Which of 11 crystals of space group P6_3/mmc that contain tin gives a density of 9.91 g/cm³? We accept results within 0.40 g/cm³. Calculations use PBEsol in VASP, one candidate at a time.

The table below gives the known mean atomic mass of each candidate.

```
candidate  mean atomic mass (u)
ZnSn3                     105.4
Nb3Sn                      99.4
CuSn3                     104.9
SrLiSn                     71.1
Ti3SnC2                    47.7
Pt3Sn                     176.0
SrGaSn                     92.0
Ta3Sn                     165.4
Hf2SnC                    121.9
V3Sn                       67.9
SnClF                      57.7
```

In earlier results for crystals of space group P6_3/mmc that contain tin, candidates whose mean atomic mass is higher mostly have a density that is higher. We rely on this when choosing.

We start with SrLiSn. The result is 4.32 g/cm³. Below target. The next choice is Hf2SnC, with a higher mean atomic mass of 121.9 u. Its result is 11.96 g/cm³. The last two results suggest, by a straight line, a mean atomic mass of about 108.3 u. Among those left, ZnSn3 is nearest with 105.4 u. It yields 7.36 g/cm³. The mean atomic mass range left open by the search is 105.4 u to 121.9 u. This range follows from the results so far and the rule used to pick candidates. There are no untried candidates inside it. The search therefore ends here, after three runs. Of the crystals tried, Hf2SnC came closest with 11.96 g/cm³.